Screening crystals that contain gallium for a target band gap

Question: which of 11 crystals that contain gallium has a band gap of 1.3 eV, within 0.1 eV? The band gap is calculated with rSCAN in VASP, one candidate at a time. The geometries used here were relaxed with r2SCAN beforehand.

Each candidate's mean atomic mass is known beforehand and listed below.

| candidate | mean atomic mass (u) |
|---|---|
| HfGa4Si2GeO14 (Cm) | 36.8 |
| AlGaIn2As2N2 (Pc) | 63.0 |
| Al3Ga2Sb5 (Imm2) | 82.9 |
| GaAuBrN (R3m) | 90.2 |
| ScGa2In3N6 (C2) | 51.1 |
| Ga2SiGeO7 (Cm) | 32.0 |
| GaIn5Sb6 (C2/m) | 114.5 |
| AlGa2SbAs2 (I-4m2) | 73.0 |
| Al2GaAuSb4 (Cm) | 101.0 |
| AlGa2InP4 (Cm) | 50.6 |
| LaAl2Ga2 (P-3m1) | 66.5 |

Since a higher mean atomic mass has mostly meant a smaller band gap for crystals that contain gallium in earlier results, the next candidate is picked by its mean atomic mass. First candidate: GaAuBrN, with a band gap of 0.0 eV. To go up, the next choice is AlGaIn2As2N2, whose mean atomic mass of 63.0 u is lower. It gives 0.0 eV. Since the result falls short of the target, the next candidate is chosen with a lower mean atomic mass. This is HfGa4Si2GeO14, with a mean atomic mass of 36.8 u, and its calculation yields 3.6 eV. Linear estimate: a mean atomic mass of about 53.5 u. Nearest remaining candidate ScGa2In3N6 (51.1 u), result 1.3 eV. That matches the target of 1.3 eV, so this is the crystal sought, found after four runs.